### Finding the pressure that gives PtRuS4 (Cmmm) a wanted lattice parameter c

We want the lattice parameter c of PtRuS4 (Cmmm) to come to 3.696 Å, within 0.002 Å, by changing the pressure. Calculations with PBEsol in VASP show when it does. Only the settings 0, 3, 6 and 9 GPa are available for runs.

Start with 0 GPa: the result is 3.708 Å.

So far the result is too high. We know that pressure usually shortens the lattice parameters, so we move to 3 GPa and get 3.695 Å.

This meets the target within the tolerance, and the search ends.